## Selecting among crystals that contain aluminium a crystal with a chosen volume per atom

The task is to find, among 13 crystals that contain aluminium, a crystal whose volume per atom is 9.109 Å³, allowing a deviation of 0.900 Å³. We calculate the candidates one after another with r2SCAN+SOC in VASP. Before we begin, we collect the known values of mean atomic mass for all candidates in a table.

\begin{tabular}{lr}
\hline
candidate & mean atomic mass (u) \\
\hline
AlB2PN2 (P3m1) & 17.93 \\
AlSb (zinc blende) & 74.37 \\
ScAl3 (Cu3Au type) & 31.48 \\
AlRu (CsCl type) & 64.03 \\
AlF3 (ReO3 type) & 20.99 \\
AlRh (CsCl type) & 64.95 \\
Sc2AlGaN4 (P4/mmm) & 30.33 \\
AlIn5Sb6 (Cm) & 110.97 \\
AlIn2Sb2As (Pm) & 95.84 \\
Sc2AlInN4 (P4/mmm) & 35.97 \\
AlIr (CsCl type) & 109.60 \\
AlN (rock salt) & 20.49 \\
Al2CuRu (P4/mmm) & 54.64 \\
\hline
\end{tabular}

Within crystals that contain aluminium, earlier results show that the volume per atom is mostly larger when the mean atomic mass is higher. This observation guides the choice that follows.

To begin with, we calculate Al2CuRu and find a volume per atom of 13.140 Å³. We are above the target, so we look for a lower mean atomic mass. The choice falls on Sc2AlInN4, with 35.97 u, which gives 11.136 Å³. This is too high, so we next choose a crystal with a lower mean atomic mass: Sc2AlGaN4, whose mean atomic mass is 30.33 u. It gives 10.324 Å³. From a straight line through the last two results we estimate a mean atomic mass of about 21.89 u. The best match among the remaining crystals is AlF3 (20.99 u), for which we find 11.591 Å³. Against our expectation, AlF3 takes us further from the target. Evidently the mean atomic mass does not determine the result on its own. We are above the target, so we look for a lower mean atomic mass. The choice falls on AlB2PN2, with 17.93 u, which gives 9.562 Å³. This crystal therefore meets the target of 9.109 Å³, and the search is complete. It took five runs.